Which of 11 crystals of space group I-42d has a refractive index of 2.355, within 0.030? Candidates are calculated one at a time with PBEsol in Quantum ESPRESSO.

For each candidate, the band gap has been calculated before. These values are summarised in the table that follows.

| candidate | band gap (eV) |
|---|---|
| SiS2 | 2.90 |
| BeGeN2 | 3.12 |
| Zn2SiO4 | 2.74 |
| AgPN2 | 1.98 |
| YGaN2 | 2.37 |
| CaSiN2 | 3.98 |
| LiAlTe2 | 2.20 |
| SnS2 | 1.74 |
| SiO2 | 5.80 |
| LiAlS2 | 3.37 |
| ZnCN2 | 3.49 |

Earlier results are available for crystals of space group I-42d. They show that the refractive index mostly falls as the band gap rises, so a larger band gap points to a lower refractive index. This guides the selection.

The first candidate is AgPN2, with a refractive index of 2.486. The value lies above the target. The next choice is YGaN2, with a larger band gap of 2.37 eV. It gives 2.716. The result for YGaN2 moved away from the target, against the rule of thumb. The band gap is therefore not all that counts. Since the value is too high, ZnCN2 is taken next for its larger band gap of 3.49 eV. The result is 1.924. Drawing a straight line through the last two results gives a band gap near 2.88 eV. SiS2, with a band gap of 2.90 eV, is the nearest candidate left and yields 2.347. This crystal is the one that was sought. Its value matches the target of 2.355 within the tolerance.